Problem: which of the 13 crystals that contain barium has a mean nearest-neighbour distance of 2.0933 Å, to within 0.0400 Å? The mean nearest-neighbour distance is calculated with SevenNet-0 in SevenNet, one candidate at a time. For every candidate the mean atomic mass is known in advance:

| candidate | mean atomic mass (u) |
|---|---|
| Ba4Sb3 (I-43d) | 130.7 |
| BaCo2Ge2 (I4/mmm) | 80.1 |
| BaMnSbP (I4/mmm) | 86.3 |
| BaSrZrHfO6 (Pmmm) | 59.1 |
| BaTiAl2O6 (Imm2) | 33.5 |
| BaNbMnAs2 (I-4m2) | 87.0 |
| Ba2Ca2LiMg3Zn4 (Pm) | 58.0 |
| Ba2LiScO4 (P4/mmm) | 48.8 |
| Ba2SrHf3O9 (P4/mmm) | 69.4 |
| Ba2GaAuO4 (P4/mmm) | 75.7 |
| Ba2NdNbO6 (C2/m) | 60.8 |
| Ba2CaNb4PbO12 (I4/mmm) | 54.3 |
| BaZrTe3 (P6_3/mmc) | 122.3 |

Earlier results for crystals that contain barium show that those with a higher mean atomic mass mostly have a larger mean nearest-neighbour distance. This guides the choice.

1. Starting with BaCo2Ge2, the calculated mean nearest-neighbour distance is 2.5447 Å.
2. The value is too high. Moving to a lower mean atomic mass, Ba2CaNb4PbO12 (54.3 u) gives 2.2183 Å.
3. Linearly, the target corresponds to a mean atomic mass of about 44.4 u. Among the remaining crystals, Ba2LiScO4, with 48.8 u, is nearest. It gives 2.1572 Å.
4. Too high, so BaTiAl2O6 is tried next, with its lower mean atomic mass of 33.5 u. Result: 1.9446 Å.

After four runs, the search ends without a match. The results and the guiding rule place the wanted mean atomic mass between 33.5 u and 48.8 u, but no remaining candidate lies within these bounds. Closest was Ba2LiScO4, with 2.1572 Å.